Here the task is to pick, out of 14 crystals of space group Cc, one whose band gap is 4.3 eV, within 0.2 eV. Each candidate is run separately with r2SCAN in GPAW. Before these runs, all structures were relaxed with PBEsol. The mean atomic mass is already known for every candidate, as listed below.

```
candidate,mean atomic mass (u)
Cu2GeS3,49
SiO2,20
AlGaPbO4,53
ZnWSe4,94
Ga3AsP2,58
AlGa2N3,35
MgZn3Hg2Se6,91
Al2Ga2CO4,30
AlGa2As3,65
Mg2SiGeO6,25
In3AsP2,80
LiAsSe2,60
Al3AsP2,36
GaIn2AsP2,73
```

To pick the next candidate, it helps that earlier results for crystals of space group Cc show the band gap mostly falling as the mean atomic mass rises: a higher mean atomic mass tends to mean a smaller band gap.

First up is In3AsP2, which gives 0.8 eV. Too low. Moving to a lower mean atomic mass, the next candidate is AlGa2N3 at 35 u, giving 3.1 eV. That is too low, so a crystal with a lower mean atomic mass comes next: SiO2, whose mean atomic mass is 20 u. It gives 6.3 eV. From a linear estimate, the target should be near a mean atomic mass of 29 u. Among the remaining crystals, Al2Ga2CO4 (30 u) is closest and gives 3.8 eV. A straight line through the last two results puts the target at a mean atomic mass of about 28 u. Of those left, Mg2SiGeO6 comes nearest (25 u), and it gives 4.3 eV. With that, the search is over, since this crystal meets the target within tolerance.